Here, 13 crystals that contain rubidium are candidates for a mean nearest-neighbour distance of 3.457 Å, with a tolerance of 0.060 Å. Their mean nearest-neighbour distances are calculated singly with PBEsol, run in Quantum ESPRESSO 7.5, until one fits. For each candidate, the mean atomic mass is available in advance, as shown here.

```json
[
  {"candidate": "RbKCd2F6 (Fm-3m)", "mean atomic mass (u)": 46.34},
  {"candidate": "RbBr (rock salt)", "mean atomic mass (u)": 82.69},
  {"candidate": "RbScRu2O6 (I-42m)", "mean atomic mass (u)": 42.86},
  {"candidate": "Rb2LiMoF6 (Fm-3m)", "mean atomic mass (u)": 38.78},
  {"candidate": "RbBaI3 (Pnma)", "mean atomic mass (u)": 120.70},
  {"candidate": "Cs3RbH4 (Pm-3m)", "mean atomic mass (u)": 61.03},
  {"candidate": "Rb2TiBr2Cl4 (Imm2)", "mean atomic mass (u)": 57.82},
  {"candidate": "Rb2NiF6 (Fm-3m)", "mean atomic mass (u)": 38.18},
  {"candidate": "Rb2KAsF6 (Fm-3m)", "mean atomic mass (u)": 39.89},
  {"candidate": "RbTiCuN2 (P-4m2)", "mean atomic mass (u)": 44.98},
  {"candidate": "Rb2S (antifluorite)", "mean atomic mass (u)": 67.67},
  {"candidate": "RbTcO4 (I4_1/a)", "mean atomic mass (u)": 41.08},
  {"candidate": "Rb2S (P6_3/mmc)", "mean atomic mass (u)": 67.67}
]
```

Among crystals that contain rubidium, previous calculations indicate that a higher mean atomic mass usually goes with a larger mean nearest-neighbour distance. This trend informs which candidate to examine next.

For Rb2TiBr2Cl4, the first crystal examined, the result is 2.644 Å. The last result lies below the target, which points to a crystal with a higher mean atomic mass. RbBr, at 82.69 u, produces 3.421 Å. This crystal fulfils the requirement, and no further candidates need to be examined.